We search for the biaxial strain in the (001) plane that brings the c-axis Drude plasma energy of Pt2Si (I4/mmm) to 9.111 eV, with a tolerance of 0.030 eV. Each run uses PBEsol in the unnamed code. The choice of settings is limited to -1, -0.5, 0, +0.5 and +1 %.

The search begins at -0.5 %, with a result of 9.267 eV. This is too high, and one run does not show which way to go. A second run at -1 % gives 9.344 eV. The last two runs define a line that meets the target near +0.51 %. Running at +0.5 %, the nearest setting, gives 9.091 eV. This meets the target of 9.111 eV within the tolerance, and the search stops.